**Screening crystals of two elements for a target band gap**

The search looks among 8 crystals of two elements for one with a band gap of 2.46 eV, to within 0.20 eV. Candidates are calculated one after the other with r2SCANh in the unnamed plane-wave code. Earlier calculations provide the volume per atom for all candidates, shown in the table.

| candidate | structure | volume per atom (Å³) |
|---|---|---|
| WSe2 | P6_3/mmc | 20.7 |
| RbBr | rock salt | 41.5 |
| AgBr | rock salt | 24.2 |
| CsCl | CsCl type | 35.4 |
| NaCl | CsCl type | 20.7 |
| PtS2 | CdI2 type | 18.7 |
| SrCl2 | fluorite | 28.5 |
| KBr | zinc blende | 50.2 |

For crystals of two elements, earlier results suggest that the band gap is mostly larger where the volume per atom is larger. The choice of candidates follows this trend.

Starting with PtS2, the band gap comes out at 1.44 eV. That is too low, so a crystal with a larger volume per atom comes next: AgBr, whose volume per atom is 24.2 Å³. It gives 2.01 eV. A straight line through the last two results puts the target at a volume per atom of about 28.5 Å³. Among the crystals left, SrCl2 comes nearest, at 28.5 Å³, and gives 6.61 eV. The search ended without a match. Judging by the results so far and the rule that guided the search, the wanted crystal should have a volume per atom between 24.2 Å³ and 28.5 Å³, but none of the untried candidates falls in that range. The closest result was that of AgBr, at 2.01 eV.